# Finding a crystal with the wanted shear modulus among crystals that contain antimony

Among 9 crystals that contain antimony, we look for one with a shear modulus of 28.44 GPa, to within 0.80 GPa. Each candidate is calculated in turn, with PET-OMAD-S in UPET. For reference, these are the mean nearest-neighbour distances of the candidates from earlier calculations.

| candidate | structure | mean nearest-neighbour distance (Å) |
|---|---|---|
| Al2Ga3Sb3P2 | R3m | 2.4842 |
| Al4Ga2Sb3As3 | Cm | 2.5065 |
| TaAl2SbO8 | P2 | 1.9033 |
| Li2YSbTe4 | P2/m | 2.9958 |
| Ga6SbAs2P3 | C2 | 2.4064 |
| SbAs3Te5Se | Cm | 2.8066 |
| Sb4Te3Se3 | C2/m | 2.8761 |
| Al2B2Sb3As | R3m | 2.3712 |
| MgZnSi2Sb2As2 | C2 | 2.4756 |

For crystals that contain antimony, earlier results suggest a simple rule: a larger mean nearest-neighbour distance mostly means a lower shear modulus. We follow it here. We begin with MgZnSi2Sb2As2, which gives 24.77 GPa. That is too low, so next we take a crystal with a smaller mean nearest-neighbour distance: Al2B2Sb3As, whose mean nearest-neighbour distance is 2.3712 Å. It gives 28.79 GPa. That is within the tolerance, so the search is over.